Task: find, among 11 crystals of space group Cm, a crystal whose minimum direct gap is 3.68 eV (tolerance 0.10 eV). Method: r2SCAN, program: unnamed code, one candidate per run. The following table lists the mean nearest-neighbour distance of each candidate, known from earlier calculations.

\begin{tabular}{lr}
\hline
candidate & mean nearest-neighbour distance (Å) \\
\hline
Cd3HgTeS3 & 2.5847 \\
Zn3Al2SnO8 & 1.9224 \\
CaCu2SiSeS3 & 2.2642 \\
ZrTiPb2O6 & 2.0143 \\
CdCu2SiSeS3 & 2.2527 \\
Al2GaIn3N6 & 1.9564 \\
Ge2SnTe2S & 2.6755 \\
HfTiO4 & 1.9066 \\
Sc2SiGeO7 & 1.7463 \\
Cd2TeSe & 2.7162 \\
Cd2HgSeS2 & 2.5646 \\
\hline
\end{tabular}

In earlier results for crystals of space group Cm, the mean nearest-neighbour distance and the minimum direct gap mostly move in opposite directions: a larger mean nearest-neighbour distance, a smaller minimum direct gap. This trend guides the search among the candidates. First candidate: ZrTiPb2O6, with 3.21 eV. Too low, so a smaller mean nearest-neighbour distance is chosen: HfTiO4, at 1.9066 Å. Result: 3.64 eV. The tolerance is met, and the search ends with this crystal.